For MnZnS2 (Cm), which biaxial strain in the (001) plane gives a maximum zone-centre vibration frequency of 316 cm⁻¹, to within 1 cm⁻¹? Calculations with PBE, run in the unnamed code, will tell us. Calculations can only be run at the following settings: -0.5, 0, +0.5 and +1 %.

We start at -0.5 %, which gives 319 cm⁻¹. At the extreme setting the value is too high. With no setting further out to try, the search has to continue on the opposite side, and 0 % is the next candidate. Its result is 316 cm⁻¹. The target of 316 cm⁻¹ is met within the tolerance, and the search ends here.